## Target elastic constant C11 in crystals that contain gallium: candidate search

Search among 12 crystals that contain gallium for an elastic constant C11 of 139.15 GPa, within 9.00 GPa. Method: PBEsol in the unnamed code, one candidate per run. Earlier calculations give the following values of formation energy for the candidates.

```
candidate           formation energy (eV/atom)
ScGa2InO6 (P-3m1)                       −2.283
Ba3Ga2O6 (I4/mmm)                       −2.397
Sc2GaIn2N5 (R3m)                        −0.758
Sc6Ga2O (Fm-3m)                         −1.031
ZnGa2O4 (spinel)                        −1.860
MgGa3Ni4 (R-3m)                         −0.395
AlGaSbP (R3m)                           −0.253
Ga4GeSb2Se (I-42m)                      −0.171
YGaO3 (P6_3cm)                          −2.815
RbGaSbH (P3m1)                          −0.324
GaInTe2 (I4/mcm)                        −0.267
Al2GaIn2N5 (R3m)                        −0.594
```

Among crystals that contain gallium, a higher formation energy mostly goes with a lower elastic constant C11, according to earlier results. The search uses this.

Candidate 1, GaInTe2: elastic constant C11 43.69 GPa. The value is too low. Sc6Ga2O, with a lower formation energy of −1.031 eV/atom, comes next and gives 138.46 GPa. This crystal is the one sought. Search complete.